## What strain along [11-20] under uniaxial stress gives Si3GeSnC3 (P3m1) the transverse strain we are after

You wanted to know what strain along [11-20] under uniaxial stress brings the transverse strain of Si3GeSnC3 (P3m1) to -0.171 %, give or take 0.040 %. I ran PET-OMat-S calculations in UPET 0.3.1 to find out. I should mention that I'm limited to -1.6, -0.8, +0.8 and +1.6 %, and runs at any other setting aren't possible.

Starting at -1.6 %, I obtained 0.360 %. Because a crystal that is stretched in one direction usually shrinks across it, a value that is too high tells you which side of the range to search. I therefore went to -0.8 % and got 0.155 %. Fitting a straight line to the last two runs points to about +0.47 %. The run at +0.8 %, as close to that as the settings allow, gave -0.192 %. That falls within the tolerance, so no further runs were needed.